# Search over biaxial strain in the (001) plane for the mean nearest-neighbour distance of MgSiO3 (C2/m)

Target: mean nearest-neighbour distance of 1.6964 Å for MgSiO3 (C2/m), within 0.0007 Å. Setting to vary: biaxial strain in the (001) plane. Calculations with PET-MAD-S 1.6 in UPET. The available settings are 0, +1.5, +3 and +4.5 %. Nothing in between can be run.

First run at +3 %: 1.7063 Å. The result is too high. From physics, stretching a crystal usually moves its atoms apart. So the search goes to 0 %. It gives 1.6964 Å. The result is within the tolerance. The search is finished after two runs.